The question is at which pressure the elastic constant C12 of W (bcc) reaches 238.40 GPa, within 3.00 GPa. I answer it with PBEsol calculations in Quantum ESPRESSO. The set of settings I can compute is fixed to 0, 2, 4 and 8 GPa, and no other setting can be checked.

Run 1 is at 0 GPa. It gives 218.07 GPa.

I began at the extreme setting of the range. That result fell short of the target, which leaves only the settings on one side. With 2 GPa I get 224.67 GPa.

The linear estimate from the last two runs is about 6.2 GPa. The closest setting is 8 GPa. It gives 244.21 GPa.

The target lies between the results at 2 GPa and 8 GPa, so I run at 4 GPa, which lies between them. It gives 231.25 GPa.

Between 4 GPa and 8 GPa there is no further setting to try, and the target of 238.40 GPa falls between their results. Neither is within the tolerance. Closest: 8 GPa, giving 244.21 GPa. Linear estimate for the target: about 6.2 GPa.